We search for the strain along [100] under uniaxial stress that brings the mean nearest-neighbour distance of GaSbTeSe2 (Pm) to 2.7354 Å, allowing 0.0010 Å, using PBE+D3(BJ) in VASP. Calculations can be done at 0, +1.5, +3 and +4.5 % only, which sets the resolution of the answer.

The first run, at 0 %, gives 2.7433 Å. Run one was made at the edge of the available settings. Its value was too high, which leaves settings on one side only. Setting +3 % comes next and gives 2.7218 Å. A straight line through the last two runs reaches the target at about +1.1 %. The nearest available setting is +1.5 %, which gives 2.7352 Å. With this, the target is met and the search is complete.